Screening crystals of three elements by maximum zone-centre phonon frequency without LO shift

This search covers 14 crystals of three elements. The goal is a maximum zone-centre phonon frequency without LO shift of 415.49 cm⁻¹, within 30.00 cm⁻¹. Each candidate is calculated in turn with GFN1-xTB in tblite 0.8.0. Each candidate has a known volume per atom from previous calculations. The table shows these values.

\begin{tabular}{lr}
\hline
candidate & volume per atom (Å³) \\
\hline
B2PN (Cmm2) & 12.7 \\
In8SbP7 (Cm) & 27.4 \\
In4As3P (P-43m) & 27.7 \\
Si3Ge5Sn2 (Imm2) & 24.8 \\
AlIn4P5 (I-4m2) & 25.4 \\
Si3Ge4Sn (Pmm2) & 24.1 \\
Al6GaP7 (R3m) & 21.6 \\
GaInAs2 (P3m1) & 25.2 \\
Si5SnC6 (P3m1) & 11.6 \\
ZnAg6Cl8 (Fm-3m) & 22.5 \\
Al4GaP5 (I-4) & 21.6 \\
Al5As3P2 (Cm) & 21.5 \\
V5CN4 (I4/m) & 8.4 \\
ScB5P6 (P-62m) & 15.4 \\
\hline
\end{tabular}

Earlier results for crystals of three elements show a trend. Those with a larger volume per atom mostly have a lower maximum zone-centre phonon frequency without LO shift. This trend guides the choice of candidates.

For V5CN4, the first candidate, the maximum zone-centre phonon frequency without LO shift is 526.14 cm⁻¹. This lies above the target. Next is Si5SnC6, whose volume per atom is larger, at 11.6 Å³. Its result is 880.89 cm⁻¹. This goes against the rule of thumb. Si5SnC6 moved the result away from the target. Factors other than the volume per atom play a part. To bring the value down I go to a larger volume per atom: Al6GaP7 at 21.6 Å³ gives 421.42 cm⁻¹. This crystal meets the target. No further candidates were checked.